Goal: find the biaxial strain in the (100) plane that brings the mean nearest-neighbour distance of AlAgTe2 (I-42d) to 2.692 Å within 0.002 Å, using r2SCAN calculations in VASP 6.6.1. The settings open to me are -3, -1.5, 0, +1.5 and +3 %. Nothing in between can be run.

My first setting was 0 %, which gives 2.675 Å. It is known that stretching a crystal usually moves its atoms apart. The value I have is too low, so I stepped to +1.5 % on the appropriate side and obtained 2.684 Å. The straight line through the last two results meets the target at about +2.8 %. At +3 %, the closest setting, the result is 2.693 Å. This meets the target: at +3 % the result is 2.693 Å. The search took three runs.